We calculate the density of 11 crystals that contain oxygen one after another, with MACE-MPA-0 in MACE 0.3.16, until one lands within 0.100 g/cm³ of 6.593 g/cm³. The mean atomic mass of each candidate, known beforehand, appears below.

```
candidate   structure  mean atomic mass (u)
Ba2TiTaO6       Fm-3m                  59.9
CaNb2PbO6        Amm2                  52.9
KInSO            Pmm2                  50.5
WMoTeO9          Amm2                  45.9
AlGa3Ag4O8      P-3m1                  49.7
BaSrZrHfO6        I-4                  59.1
MgCuO2             Cm                  30.0
EuBi2ClO4      P4/mmm                  83.7
Li3GaIn2O6       C2/m                  34.7
AgSbO3         P4/mbm                  55.5
LuNbSi2O8       I-4m2                  37.7
```

The choice follows a trend seen in earlier results for crystals that contain oxygen. Those with a higher mean atomic mass mostly have a higher density.

1. We start with EuBi2ClO4. Its density comes out as 7.792 g/cm³.
2. Since the value is too high, we choose BaSrZrHfO6, whose mean atomic mass is lower at 59.1 u. Its result is 6.689 g/cm³.

This crystal is the one the search looks for, and the search ends after two runs.